**The share of Ti replaced by Nb required for a given lattice parameter c of Ti3TaAl8 (Cm)**

The lattice parameter c of Ti3TaAl8 (Cm) depends on the share of Ti replaced by Nb. The setting at which it reaches 6.337 Å, within 0.006 Å, is located here by calculations with PET-OMAD-S in UPET 0.3.1. Calculations can be performed only at the following settings: 0, 33.3, 66.7 and 100 %.

At 100 %, the starting point, the result is 6.425 Å.

The search began at a setting at the edge of the range, where the value proved too high. This leaves settings on a single side, of which 33.3 % comes next. Its result is 6.338 Å.

The result is thus close enough to the target, and the search is complete after two runs.